The question for ScGaIn2N4 (Cmmm) is at which strain along [001] under uniaxial stress its volume per atom reaches 12.06 Å³, within 0.01 Å³. We are answering it with PBE calculations in Quantum ESPRESSO. Runs are only possible at 0, +0.75, +1.5 and +2.25 %.

First up is the run at 0 %, which gives 11.95 Å³. So far the result is too low. Since stretching a crystal usually gives it more volume, we moved to +0.75 % next, and that gave 11.98 Å³. From the last two points, a straight line hits the target at roughly +2.75 %. The closest setting on offer is +2.25 %, with a result of 12.06 Å³. That result falls inside the tolerance, which completes the search.